Searching crystals that contain cobalt for a target degree of spin polarisation near the Fermi level

One candidate at a time, LDA calculations in Quantum ESPRESSO give the degree of spin polarisation near the Fermi level of 12 crystals that contain cobalt, until one reaches 47.74 % within 3.00 %. All structures were taken after a relaxation with r2SCAN.

Below, the mean atomic mass is listed for each candidate. These values are already known.

| candidate | mean atomic mass (u) |
|---|---|
| FeCo3 (Cu3Au type) | 58.2 |
| MnCoPt6 (P4/mmm) | 160.5 |
| MnCo2Pb (Heusler) | 95.0 |
| MnCo (CsCl type) | 56.9 |
| Rb2CoF6 (Fm-3m) | 38.2 |
| Al3CoNiPt (Amm2) | 65.6 |
| MnCo2Sn (Heusler) | 72.9 |
| CoWPb2O6 (Fm-3m) | 75.3 |
| Co2Ni (Cm) | 58.9 |
| SrCo2O3 (Cmmm) | 42.2 |
| CoO (rock salt) | 37.5 |
| AlCoAg (half-Heusler) | 64.6 |

Among crystals that contain cobalt, a higher mean atomic mass has mostly gone with a lower degree of spin polarisation near the Fermi level in earlier results, and the search uses this.

First comes Rb2CoF6, whose degree of spin polarisation near the Fermi level is 100.00 %. Too high. The next candidate should have a higher mean atomic mass, so we take MnCo2Pb (95.0 u). Its result is 56.01 %. The last value is too high. A higher mean atomic mass points to MnCoPt6, at 160.5 u, which gives 30.01 %. No crystal meeting the condition was found in three runs. Taken together with the guiding rule, the results narrow the wanted mean atomic mass to the interval between 95.0 u and 160.5 u. The untried candidates all lie outside it, so the search ends. The closest value obtained was 56.01 %, for MnCo2Pb.